One candidate at a time, the maximum atomic spin moment of 8 films with (110) faces that contain nickel is calculated with PBE in Quantum ESPRESSO 7.5 until one comes to 1.997 μB, within 0.040 μB. Previously calculated density of states near the Fermi level for each candidate:

```json
[
  {"candidate": "Co2Ni5(110)", "crystal structure": "–", "film": "9 Å, Co at the surface", "DOS within 0.2 eV of the Fermi level (states/eV per atom)": 1.48},
  {"candidate": "Fe2NiCu(110)", "crystal structure": "P4/mmm", "film": "5.4 Å", "DOS within 0.2 eV of the Fermi level (states/eV per atom)": 0.89},
  {"candidate": "NiCu(110)", "crystal structure": "CsCl type", "film": "8.0 Å", "DOS within 0.2 eV of the Fermi level (states/eV per atom)": 1.40},
  {"candidate": "FeCo2Ni2(110)", "crystal structure": "I4/mmm", "film": "7.0 Å", "DOS within 0.2 eV of the Fermi level (states/eV per atom)": 1.23},
  {"candidate": "Fe2Co2NiPt(110)", "crystal structure": "P4/mmm", "film": "6.1 Å", "DOS within 0.2 eV of the Fermi level (states/eV per atom)": 0.92},
  {"candidate": "FeNi2(110)", "crystal structure": "I4/mmm", "film": "3.6 Å", "DOS within 0.2 eV of the Fermi level (states/eV per atom)": 1.15},
  {"candidate": "Fe2NiPt(110)", "crystal structure": "Pmmm", "film": "4.3 Å", "DOS within 0.2 eV of the Fermi level (states/eV per atom)": 1.11},
  {"candidate": "MnInNi2(110)", "crystal structure": "Heusler", "film": "4.3 Å", "DOS within 0.2 eV of the Fermi level (states/eV per atom)": 0.67}
]
```

Earlier results for films with (110) faces that contain nickel show that those with a higher density of states near the Fermi level mostly have a smaller maximum atomic spin moment. This guides the choice.

Starting with Fe2NiPt(110) gives a maximum atomic spin moment of 3.044 μB.

This is too high, so the next candidate has a higher density of states near the Fermi level: Co2Ni5(110), with 1.48 states/eV per atom. It gives 1.987 μB.

It matches the target of 1.997 μB. Search complete after two runs.